Goal: among 9 crystals that contain arsenic, find one with a shear modulus of 48.2 GPa (tolerance 1.0 GPa). Each candidate is calculated separately in the unnamed plane-wave code at the PBEsol level. From previous calculations, the formation energy of each candidate is listed below.

```
candidate           formation energy (eV/atom)
TaAsP (C2/m)                             -0.64
Ga4AsP3 (Amm2)                           -0.38
Ga2In2Sb3As (Pmm2)                       -0.11
AlGaIn2Sb3As (Cm)                        -0.13
Ga7As3P4 (R3)                            -0.37
In3AsP2 (I-4m2)                          -0.20
Li6AsPO8 (Pm)                            -2.22
AlGa3Bi2As2 (Cm)                         -0.09
In5SbAs3P (R3m)                          -0.15
```

Among crystals that contain arsenic, a higher formation energy mostly goes with a lower shear modulus, according to earlier results. The choice follows this.

First candidate: In5SbAs3P, with a shear modulus of 24.6 GPa.

The result lies below the target. The next candidate therefore has a lower formation energy: TaAsP, at -0.64 eV/atom, which gives 111.7 GPa.

The last two results, joined by a straight line, point to a formation energy of about -0.28 eV/atom. Taking In3AsP2, at -0.20 eV/atom, gives 30.2 GPa.

A straight line through the last two results puts the target at a formation energy of about -0.30 eV/atom. Nearest among those left is Ga7As3P4 (-0.37 eV/atom), which gives 48.8 GPa.

Close enough to 48.2 GPa, so this crystal is the answer. Stopped after four runs.